In this exercise, the biaxial strain in the (0001) plane is varied until the density of WS2 (P6_3/mmc) equals 7.506 g/cm³ within 0.030 g/cm³. The values are calculated with vdW-DF-cx using SIESTA. Only the settings -2, -1, 0, +1 and +2 % may be used for runs. Intermediate values are not accessible.

We begin at -2 %, which yields 8.030 g/cm³. As the value found so far is too high and stretching a crystal usually lowers its density, the search continues with -1 %. The result at this setting is 7.898 g/cm³. A straight line through the last two runs reaches the target at about +2.0 %. The nearest available setting is +2 %, which gives 7.519 g/cm³. This agrees with the target within the tolerance, and the search concludes.

The runs described above are collected in the following table, in the order in which they were carried out.

```
strain (%)	density (g/cm³)
-2	8.030
-1	7.898
2	7.519
```